# Finding a crystal with a given density among crystals that contain zinc

We look for a crystal with a density of 5.72 g/cm³, allowing 0.03 g/cm³. There are 11 candidates, all crystals that contain zinc. The calculations use PET-OMAD-S in UPET 0.3.1, one candidate at a time.

The table below gives the known mean atomic mass of each candidate.

```
candidate    structure  mean atomic mass (u)
CaZn2Pb2        P4/nmm                   117
Zn4CdSe5           R3m                    77
Zn3BeCd3Se7        R3m                    78
MgZn5As4         P-42m                    65
ZnSnSbAs           R3m                    95
Zn5CdSe3S3          Cm                    64
Zn2GeO4          I-42d                    38
Zn2CdSe2S           Cm                    72
LiZnSb          P6_3mc                    65
ZnAl2S4         spinel                    35
MgZn4Hg3S8         R3m                    72
```

For crystals that contain zinc, those with a higher mean atomic mass mostly have a higher density. This guides the choice.

We begin with LiZnSb and get 5.44 g/cm³.

This is too low, so we need a higher mean atomic mass. Zn2CdSe2S has 72 u. Its result is 5.22 g/cm³.

Zn2CdSe2S went the wrong way, against the rule of thumb. The mean atomic mass alone does not decide the result. We continue. A result that is too low calls for a higher mean atomic mass. The candidate Zn3BeCd3Se7 has 78 u. It yields 5.42 g/cm³.

A linear estimate from the last two results gives a mean atomic mass of about 87 u. The closest remaining candidate is ZnSnSbAs (95 u). Its result is 5.70 g/cm³.

This crystal fits. The search stops here.